Search over share of Sc replaced by La for a target lattice parameter a of ScAs (rock salt)

The aim is a lattice parameter a of 5.4174 Å for ScAs (rock salt), within 0.0400 Å, and the share of Sc replaced by La needed for it is determined by calculation (PBEsol, Quantum ESPRESSO 7.5). For this question, results can be obtained at 0, 25, 50, 75 and 100 % only.

A first run was made at 50 %, giving 5.8194 Å. The result is too high. Since one run does not show which way to go, a second run was made at 0 %, giving 5.4127 Å. As the target is reached within the tolerance, the search is stopped. Two runs were made in all.